We searched 12 crystals that contain tungsten for one with a maximum zone-centre phonon frequency without LO shift of 370 cm⁻¹, within 20 cm⁻¹, calculating the maximum zone-centre phonon frequency without LO shift of each candidate in turn with PET-MAD-S 1.6 in UPET.

For each candidate, the volume per atom was available from previous calculations. These values are listed here.

```
candidate,structure,volume per atom (Å³)
ZrTi2WGe4,I-4m2,17.67
Zr2Ta4WC7,Cm,11.49
TaW3Si6Ge2,Cm,14.00
WMo,Cmmm,15.89
TiAlWC,R3m,13.42
Ti5WC3,Cm,12.94
TiWPC,R3m,12.69
Ta2W3MoN6,Amm2,10.34
WSiGe,I4mm,14.18
TiWO4,Cmmm,10.78
Al5PtW2,P4/mmm,15.12
NbW3,Cu3Au type,16.69
```

The choice of the next candidate followed earlier results for crystals that contain tungsten, in which a larger volume per atom was mostly accompanied by a lower maximum zone-centre phonon frequency without LO shift.

The first candidate was Ti5WC3, whose maximum zone-centre phonon frequency without LO shift came out at 705 cm⁻¹.

Because the last result was too high, ZrTi2WGe4, with a larger volume per atom of 17.67 Å³, was calculated next and gave 313 cm⁻¹.

The last two results, joined by a straight line, suggested a volume per atom of about 16.98 Å³. The next run was therefore for NbW3, at 16.69 Å³, and gave 258 cm⁻¹.

With NbW3, the result moved away from the target although the rule of thumb suggested otherwise, so the volume per atom was not the only factor at work. The search continued. Since the value was too low, the next candidate had a smaller volume per atom. This was Al5PtW2, with a volume per atom of 15.12 Å³, and it gave 359 cm⁻¹.

This was the crystal we had been looking for, and the search ended there.